Among 11 crystals of space group P3m1 that contain phosphorus, the workflow seeks one with an elastic constant C13 within 1.0 GPa of 23.2 GPa, calculating the elastic constant C13 with PET-OMat-S in UPET for one candidate at a time.

The table lists the formation energy for each candidate, taken from earlier calculations.

<table>
<tr><th>candidate</th><th>formation energy (eV/atom)</th></tr>
<tr><td>In6Sb3As2P</td><td>-0.139</td></tr>
<tr><td>AlGa2In3P6</td><td>-0.325</td></tr>
<tr><td>Ga6Sb3As2P</td><td>-0.204</td></tr>
<tr><td>Al6Sb3As2P</td><td>-0.284</td></tr>
<tr><td>GaAlP2</td><td>-0.520</td></tr>
<tr><td>GaIn2Sb2P</td><td>-0.123</td></tr>
<tr><td>SrGeP2</td><td>-0.156</td></tr>
<tr><td>Ga4In2As3P3</td><td>-0.277</td></tr>
<tr><td>Al2B2P3N</td><td>-0.439</td></tr>
<tr><td>AlGeP</td><td>-0.363</td></tr>
<tr><td>CoNiPCl</td><td>-0.154</td></tr>
</table>

Earlier results for crystals of space group P3m1 that contain phosphorus indicate that those with a higher formation energy mostly have a lower elastic constant C13, and the search uses this.

First, AlGeP is calculated. Its elastic constant C13 is 32.5 GPa.

Next, with a higher formation energy: Ga4In2As3P3 (-0.277 eV/atom), giving 30.5 GPa.

Since the value is too high, the next candidate is Ga6Sb3As2P, whose formation energy is higher (-0.204 eV/atom). Result: 25.3 GPa.

The linear estimate from the last two results is a formation energy of about -0.175 eV/atom. The closest candidate left is SrGeP2, at -0.156 eV/atom, which gives 25.7 GPa.

SrGeP2 runs against the heuristic: its result lies further from the target. Other factors than formation energy matter, so the search continues. Next, with a higher formation energy: GaIn2Sb2P (-0.123 eV/atom), giving 23.1 GPa.

This is the crystal being looked for. The search ends after five runs.